The question was which of 10 crystals that contain oxygen comes to an effective hole mass of 1.325 mₑ, within 0.060 mₑ. I calculated the effective hole mass one candidate at a time with PBEsol in VASP. Each candidate's band gap was already available from earlier calculations, and the table below lists them.

| candidate | structure | band gap (eV) |
|---|---|---|
| Li16TaNbP8O | R3 | 1.78 |
| GaAsO3 | R3m | 2.59 |
| K3Mo2IO7 | P6_3/mmc | 2.81 |
| MgTiZnSnO6 | R3 | 2.74 |
| Li4Ti2SiGeO10 | P-4m2 | 3.46 |
| ZnO | P4_2/mnm | 0.69 |
| NbBiO4 | P-4m2 | 0.55 |
| Zr2HfGeO8 | P-4m2 | 1.11 |
| AlInSn2O6 | R3 | 1.15 |
| Sn2OF2 | P4_2/nmc | 1.94 |

Since earlier results for crystals that contain oxygen show that a larger band gap mostly comes with a larger effective hole mass, I let this guide the choice.

I started with Li4Ti2SiGeO10, whose effective hole mass came out at 1.512 mₑ. To bring the value down, the next candidate needed a smaller band gap, so I took MgTiZnSnO6 (2.74 eV), which gave 1.478 mₑ. That is too high, so next I took a crystal with a smaller band gap: Sn2OF2, whose band gap is 1.94 eV. It gave 1.311 mₑ. That makes this crystal the one being looked for, and the search stops here.